Worked example: searching crystals that contain indium for a target formation energy

Our goal is a crystal with a formation energy of -1.0525 eV/atom, allowing 0.0900 eV/atom either way. There are 10 crystals that contain indium to choose from, and each calculation, done with PBEsol in Quantum ESPRESSO, covers one of them.

Earlier calculations give the volume per atom for each candidate, as listed here.

| candidate | volume per atom (Å³) |
|---|---|
| In4PN3 (P-43m) | 17.71 |
| AlInO3 (I4/mcm) | 9.90 |
| Sc2GaInN4 (P4/mmm) | 11.23 |
| Al2In2BAs5 (Cm) | 22.63 |
| AlInO3 (R32) | 10.55 |
| YSc2In2N5 (I4mm) | 12.44 |
| AlIn2AsP2 (Imm2) | 24.41 |
| Sc3InN4 (Cmmm) | 11.51 |
| InCuH2O2 (C2) | 11.26 |
| GaIn2Bi2P (I-4m2) | 31.39 |

Among crystals that contain indium, a larger volume per atom has mostly gone with a higher formation energy in earlier results, which tells us where to look.

1. The first candidate is AlInO3 (R32). Its formation energy comes out as -2.3020 eV/atom.
2. This is too low, so a crystal with a larger volume per atom is chosen next: Al2In2BAs5, with a volume per atom of 22.63 Å³. It gives -0.1416 eV/atom.
3. From the last two results, a straight line points to a volume per atom of about 17.54 Å³. Among those left, In4PN3 is closest with 17.71 Å³. The calculation gives 0.0607 eV/atom.
4. So In4PN3 did not behave as the rule of thumb predicts. The volume per atom does not tell the whole story, but we continue the search. Since the result exceeds the target, the next candidate has a smaller volume per atom. This is Sc2GaInN4 (11.23 Å³), which gives -0.9640 eV/atom.

This crystal fits the target, and the search is done.